**Finding the biaxial strain in the (0001) plane at which ZrTiPb2O6 (R3m) reaches a target volume per atom**

The biaxial strain in the (0001) plane is sought at which the volume per atom of ZrTiPb2O6 (R3m) reaches 13.363 Å³, within 0.020 Å³. This is answered by calculations with r2SCAN in VASP 6.6.1. Available settings: -1, -0.5, 0, +0.5 and +1 %. No other settings can be run.

The search is started at +0.5 %. The result is 13.620 Å³. 0 % is chosen next. The reason is that the current value is too high and stretching a crystal usually gives it more volume. The run at 0 % gives 13.533 Å³. By a linear estimate, about -0.98 % is needed. This is rounded to -1 %. There, 13.362 Å³ is obtained. The result is close enough to 13.363 Å³, and the search is complete.